**Finding a wanted elastic constant C12 among crystals with the Heusler structure**

Which of 12 crystals with the Heusler structure has an elastic constant C12 of 103.1 GPa, within 5.0 GPa? You calculate the elastic constant C12 for one candidate at a time with PET-OMat-S in UPET. Previous calculations supply the mean nearest-neighbour distance of all candidates, listed below.

| candidate | mean nearest-neighbour distance (Å) |
|---|---|
| CdCu2Pb | 2.8940 |
| CoAg2Sb | 2.8773 |
| TiCo2Mo | 2.5963 |
| Al2CoRu | 2.5421 |
| ScInNi2 | 2.7154 |
| CuHg2Sn | 3.0751 |
| MnNi2Si | 2.4603 |
| AlGaNi2 | 2.5080 |
| Ni2PdSn | 2.6386 |
| TiCo2Hg | 2.6300 |
| NaLi2P | 2.7037 |
| Li2BSb | 2.6920 |

Earlier results for crystals with the Heusler structure show that a larger mean nearest-neighbour distance mostly goes with a lower elastic constant C12. We use this to choose the next candidate.

You start with AlGaNi2, which gives 140.9 GPa. To bring the value down, you take TiCo2Hg, with a larger mean nearest-neighbour distance (2.6300 Å), and obtain 138.8 GPa. The result lies above the target. You move to a larger mean nearest-neighbour distance and pick ScInNi2 (2.7154 Å), which yields 103.8 GPa. The value is close enough to 103.1 GPa, so this crystal is the answer.